A target density among crystals of space group P-31c

Among 9 crystals of space group P-31c, the aim is to find one whose density equals 7.261 g/cm³ to within 0.200 g/cm³. Candidates are calculated one after another with SevenNet-0 in SevenNet.

For all candidates, the mean atomic mass is already available, as listed below.

| candidate | mean atomic mass (u) |
|---|---|
| CaLiAlF6 | 20.9 |
| Ge6O | 64.5 |
| Au5HgSbO6 | 107.9 |
| LiMgAlF6 | 19.1 |
| Cu5HgSbO6 | 56.6 |
| LiZnAlF6 | 23.7 |
| SrLiAlF6 | 26.2 |
| Sn6O | 104.0 |
| Ag5HgSbO6 | 73.7 |

Among crystals of space group P-31c, a higher mean atomic mass mostly goes with a higher density, according to earlier results. The search makes use of this. For Au5HgSbO6, the first candidate, the calculation gives 11.660 g/cm³. To bring the value down, the next candidate is Cu5HgSbO6, with a lower mean atomic mass of 56.6 u. Its result is 7.457 g/cm³. This crystal matches the target 7.261 g/cm³, so the search stops here after two runs.